The search concerned Li2GeTeO6 (R3): at which biaxial strain in the (0001) plane would its mean nearest-neighbour distance be 1.919 Å, within 0.001 Å? It was carried out with PET-OMat-S in UPET 0.3.1. Only the settings -1, 0, +1 and +2 % were open to calculation.

The first run, at 0 %, gave 1.927 Å. The value obtained so far was too high. Since stretching a crystal usually moves its atoms apart, the next run used −1 %, which gave 1.919 Å. Since the value was within the tolerance, the search concluded, having required two runs in all.